We look for the biaxial strain in the (001) plane that brings the volume per atom of Cd4Te2SeS (Pm) to 29.49 Å³, allowing a tolerance of 0.09 Å³. The calculations use Stillinger-Weber in LAMMPS 22 Jul 2025. Calculations are available only at -2.4, -1.2, 0, +1.2 and +2.4 %, so the answer has to be one of these settings.

Starting at 0 %, we find 29.93 Å³.

The value so far is too high. Since stretching a crystal usually gives it more volume, the next setting to try is −1.2 %, which gives 29.48 Å³.

The result is therefore acceptable and no further runs are needed.